## A screen of crystals of four elements for a chosen maximum zone-centre phonon frequency without LO shift

Which of 11 crystals of four elements has a maximum zone-centre phonon frequency without LO shift of 643 cm⁻¹, within 10 cm⁻¹? The maximum zone-centre phonon frequency without LO shift is calculated for one candidate at a time with PET-OMat-S in UPET.

Earlier calculations provide the mean nearest-neighbour distance for every candidate. These values are collected below.

```
candidate,structure,mean nearest-neighbour distance (Å)
ZrTi2NbSi4,Pm,2.52
MnWSeS,P3m1,2.47
MgZn2HgS4,P3m1,2.40
TaNb3As2P2,Pmm2,2.57
LuMgZn3In3,P-4m2,3.00
PtIr2RuSi8,Pmm2,2.46
Ti2SnBrN3,P4/mmm,2.24
TiCrAlC,P-3m1,2.19
Al6CuRuMo,I4mm,2.53
LaScBi2O6,R3,2.22
HfTi4CN4,R3m,2.16
```

Earlier results for crystals of four elements show that those with a larger mean nearest-neighbour distance mostly have a lower maximum zone-centre phonon frequency without LO shift. This tendency guides the choice among the candidates.

1. Starting with LaScBi2O6, we obtain a maximum zone-centre phonon frequency without LO shift of 555 cm⁻¹.
2. With the result below the target, we continue with HfTi4CN4, whose mean nearest-neighbour distance is smaller at 2.16 Å. It gives 648 cm⁻¹.

The search thus ends with this crystal, which meets the target within the tolerance.